For ZrHf3O8 (P-42m), the share of Hf replaced by Ti giving a band gap of 5.1 eV within 0.1 eV is searched for, using HSE06 as implemented in VASP. The calculations were carried out on structures that had already been relaxed with PBEsol. The settings considered here are restricted to 0, 33.3, 66.7 and 100 %.

A first calculation at 100 % gives 4.0 eV.

The first calculation used the setting at one end of the range and gave a value below the target. The search was accordingly restricted to the remaining side, where 33.3 % yielded 5.1 eV.

The target is thus reached within the tolerance, and the search was completed after two runs.